The task for NiPt3 (Cu3Au type) is to find the biaxial strain in the (001) plane that brings its density to 18.274 g/cm³, within 0.009 g/cm³, using SevenNet-l3i5 calculations in SevenNet 0.13.0. Runs can be done at -0.5, 0, +0.5 and +1 % only.

At 0 %, the first calculation returns 18.332 g/cm³. Current result is too high, and stretching a crystal usually lowers its density. That points to +1 %, which comes out at 18.216 g/cm³. Fitting a straight line to the last pair of runs points to about +0.50 %. At +0.5 %, the nearest setting on offer, the result is 18.272 g/cm³. Close enough to 18.274 g/cm³. Done after three runs.